**Screening crystals that contain phosphorus for a chosen density**

I searched 15 crystals that contain phosphorus for one with a density of 5.266 g/cm³, allowing 0.100 g/cm³ either way. The density of each candidate came from a separate PET-MAD-S 1.6 calculation in UPET 0.3.1. For each candidate, the mean atomic mass is already known, as listed below.

| candidate | structure | mean atomic mass (u) |
|---|---|---|
| Al4AsP3 | Amm2 | 34 |
| GaIn2AsP2 | Cm | 73 |
| In6As5P | Cm | 91 |
| ZnCd5BiAsP2 | Amm2 | 97 |
| GaIn3Sb3P | Amm2 | 101 |
| Ga2InSb2P | I-4m2 | 88 |
| Al3SbPN | Cm | 41 |
| Ga4SbAs2P | Amm2 | 73 |
| AlGa3AsP3 | R3m | 50 |
| Ga5As3P2 | I-4m2 | 64 |
| Al5As2P3 | I-4m2 | 38 |
| Ga3BP4 | P-43m | 43 |
| NbP | zinc blende | 62 |
| VMnP2 | Pmn2_1 | 42 |
| MoAsP | Cm | 67 |

A helpful pattern from earlier work on crystals that contain phosphorus is that those with a higher mean atomic mass mostly have a higher density. We can use that to decide which candidate to try. The first candidate is Ga5As3P2, and its density comes out at 4.849 g/cm³. The value is too low. Going to a higher mean atomic mass leads to GaIn2AsP2 at 73 u, which gives 4.903 g/cm³. The result is below the target. I therefore moved to a crystal with a higher mean atomic mass, namely Ga2InSb2P (88 u), which gives 5.288 g/cm³. That is close enough to 5.266 g/cm³, so the search stops with this crystal.